Among 13 crystals that contain tin, a formation energy of −2.2118 eV/atom (tolerance 0.1000 eV/atom) is sought. Each candidate is calculated in turn with PBEsol using SIESTA 5.4.2.

Each candidate's mean atomic mass is available in advance, as listed here.

| candidate | mean atomic mass (u) |
|---|---|
| ZrHfSiSnO8 (Pmmm) | 45 |
| Cd2Sn5PbTe6Se2 (Fmmm) | 122 |
| Cu3Sn2IN (R3m) | 81 |
| Cu4AgAu3Sn4 (Amm2) | 119 |
| Nb2SnO6 (P-3m1) | 45 |
| HfSn2N4 (P2_1/m) | 67 |
| Sr3Hf2SnO9 (P-3m1) | 59 |
| HfSn3O8 (Cm) | 55 |
| Si5Sn3 (Pm) | 62 |
| Hf2SnPb3O9 (P3m1) | 83 |
| PtSn2 (fluorite) | 144 |
| HfSiGeSnO8 (P-1) | 44 |
| SnSiO3 (R-3) | 39 |

In earlier results for crystals that contain tin, the formation energy is mostly higher when the mean atomic mass is higher. This is used to choose the next candidate.

First calculated: Sr3Hf2SnO9, at −3.1374 eV/atom.

Since the value is below the target, a candidate with a higher mean atomic mass follows: Hf2SnPb3O9, at 83 u. Result: −2.2616 eV/atom.

This crystal meets the criterion, so no further candidates are checked.